The aim is to find which of 13 crystals of space group P-3m1 that contain oxygen has a band gap of 2.1 eV, within 0.2 eV. The band gap is calculated for one candidate at a time with HSE06 in the unnamed code. The calculations used crystal structures that had been relaxed beforehand with PBE.

The candidates and their known mean atomic masses are listed in the table.

```
candidate,mean atomic mass (u)
LaScAl2O6,33.38
BaSr2Pb3O9,71.88
ScAl2GaO6,26.46
ScGaCu2O4,38.22
V2In4O7,51.78
LuScAl2O6,36.99
V2Au4O7,77.06
Mn2FeO3,35.62
V2Ag4O7,49.64
YScAl2O6,28.38
BaSr2Sn3O9,54.18
CdCu2SnO4,52.78
HfCu2GeO4,55.28
```

For crystals of space group P-3m1 that contain oxygen, earlier results show that a higher mean atomic mass mostly goes with a smaller band gap, and the choice of candidates followed this trend.

Starting with LaScAl2O6, the calculated band gap is 5.1 eV.

The value lies above the target. The next candidate, HfCu2GeO4, has a higher mean atomic mass of 55.28 u and gives 0.0 eV.

The last two results give a linear estimate of about 46.26 u for the mean atomic mass. Among the candidates left, V2Ag4O7 is closest with 49.64 u, and its result is 2.1 eV.

This crystal is therefore the one the search was looking for.